## Matching a required surface energy within a set of films that contain chromium

For 12 films that contain chromium, the aim is to find one with a surface energy of 0.35 J/m² (tolerance 0.06 J/m²). The surface energy was obtained one candidate at a time, using CHGNet 0.3.0 in the chgnet package.

For each candidate, mean nearest-neighbour distance is already known from earlier calculations and is listed here:

| candidate | crystal structure | film | mean nearest-neighbour distance (Å) |
|---|---|---|---|
| CrB(001) | Cmcm | 15.9 Å | 1.963 |
| CrSe(10-10) | NiAs type | 9.8 Å | 2.615 |
| CrSb(10-10) | NiAs type | 10.4 Å | 2.732 |
| CrAg2O2(10-10) | P-3m1 | 5.0 Å | 2.062 |
| CrSb2(101) | I4/mcm | 10.8 Å | 2.703 |
| YCrO3(001) | Pnma | 7.8 Å | 2.041 |
| CrB2(11-20) | P6/mmm | 4.4 Å | 1.863 |
| NaCrSeS(11-20) | R3m | 7.4 Å | 2.485 |
| CrAu4(110) | I4/m | 13.8 Å | 2.787 |
| CrSi2(0001) | P6_222 | 10.5 Å | 2.430 |
| NbCrP(001) | Pnma | 3.7 Å | 2.427 |
| CrTe(10-10) | NiAs type | 10.7 Å | 2.792 |

For films that contain chromium, earlier results show that a larger mean nearest-neighbour distance mostly goes with a lower surface energy. This was used to guide the choice.

CrSe(10-10) was calculated first and gives 0.28 J/m². As the result is below the target, NaCrSeS(11-20) was chosen next for its smaller mean nearest-neighbour distance (2.485 Å). This gives 0.35 J/m². This is therefore the crystal that was being looked for, with the target of 0.35 J/m² met within tolerance.